We seek the strain along [11-20] under uniaxial stress for which the calculated density of HfTiCN (R3m) equals 9.516 g/cm³ within 0.005 g/cm³. All runs use PET-MAD-S 1.6 in UPET. Only the settings -1, -0.5, 0, +0.5 and +1 % can be computed.

A first calculation at -1 % gives 9.594 g/cm³. The current value is too high, and stretching a crystal usually lowers its density. Accordingly, -0.5 % is chosen next. It gives 9.567 g/cm³. From a linear estimate based on the last two runs, the target should be reached at roughly +0.44 %. The nearest available setting is +0.5 %, so the next run is made there. It gives 9.514 g/cm³. The run at +0.5 % gives 9.514 g/cm³, close enough to 9.516 g/cm³. The search ends here after three runs.